Finding a target band gap within crystals that contain aluminium

Which of 8 crystals that contain aluminium has a band gap of 1.33 eV, within 0.10 eV? Candidates are calculated one by one with HSE03 in the unnamed code. Structures come from an earlier relaxation with PBEsol.

Known in advance, the mean atomic mass of each candidate is listed below:

\begin{tabular}{lr}
\hline
candidate & mean atomic mass (u) \\
\hline
La2AlBiO6 (P4/mmm) & 61 \\
Al3InSb3As (R3m) & 79 \\
Al6Sb3As2P (P3m1) & 59 \\
Al3InN4 (I4/mmm) & 31 \\
Al2In2Sb3As (Cmm2) & 90 \\
AlGa4P5 (R3m) & 46 \\
Al4GaB7N12 (P3m1) & 18 \\
Al4Sb3As (P-43m) & 69 \\
\hline
\end{tabular}

In earlier results on crystals that contain aluminium, mean atomic masses and band gaps mostly move in opposite directions: a higher mean atomic mass, a smaller band gap. That guides the choice.

To begin, Al3InSb3As was calculated. It gives 1.04 eV.

Too low. A crystal with a lower mean atomic mass comes next: Al4Sb3As, at 69 u. It gives 1.29 eV.

That matches 1.33 eV within the tolerance, so this is the crystal.